**Which pressure gives AlNi3 (Fm-3m) the wanted Fermi velocity**

At which pressure does the Fermi velocity of AlNi3 (Fm-3m) reach 3.261 ×10⁵ m/s, within 0.007 ×10⁵ m/s? We answer this with LDA calculations in Quantum ESPRESSO. Runs are possible only at 0, 3, 6 and 12 GPa, so the answer is limited to these settings.

The first run, at 3 GPa, gives 3.296 ×10⁵ m/s. The first value is too high, and one point gives no direction. The run at 0 GPa returns 3.257 ×10⁵ m/s. That meets the target of 3.261 ×10⁵ m/s within the tolerance. The search ends after two runs. An interpolation between the runs puts the exact value of 3.261 ×10⁵ m/s at about 0.31 GPa.